Among 10 crystals of four elements, we searched for one with a minimum direct gap of 0.98 eV, within 0.09 eV, calculating one candidate at a time with VASP at the r2SCAN level. The crystal structures used in these calculations had previously been relaxed at the PBEsol level. Each candidate's mean atomic mass, known in advance, is listed below.

| candidate | structure | mean atomic mass (u) |
|---|---|---|
| Sr2ZnTeO6 | C2/m | 46 |
| Y2HSe2I | Pmm2 | 77 |
| BaZr2SnO6 | Pmm2 | 53 |
| Cs2LiBiCl6 | P4/mmm | 69 |
| SrCdSn2O6 | R3 | 53 |
| MgZnHg3Te5 | Imm2 | 133 |
| Zn2CdHgS4 | P3m1 | 72 |
| LiLaSn2O6 | I-42m | 48 |
| Al2GaInSb4 | Pmm2 | 91 |
| Li2HfWO6 | P4/m | 47 |

Among crystals of four elements, a higher mean atomic mass has mostly gone with a smaller minimum direct gap in earlier results, and the choice of candidates is guided by this. The search starts with LiLaSn2O6, which yields a minimum direct gap of 2.95 eV. Being too high, this led us to a candidate with a higher mean atomic mass, namely Al2GaInSb4 (91 u), for which the calculation gives 0.95 eV. This crystal is therefore the one that was looked for, and the search ends after two runs.